At what biaxial strain in the (0001) plane does the mean nearest-neighbour distance of BaSrTi2O6 (R3m) come to 2.0563 Å, within 0.0006 Å? Calculations with PET-OMAD-S in UPET 0.3.1 provide the answer. I could run the calculations only at the following settings: -2, -1, 0, +1 and +2 %.

My first calculation was made at -1 % and gave 2.0545 Å.

Too low a value and no indication of direction led to a second run, at 0 %, which yielded 2.0509 Å.

The change went the wrong way. A run at -2 %, in the opposite direction, gave 2.0567 Å.

The result meets the target of 2.0563 Å within the tolerance, which ended the search after three runs.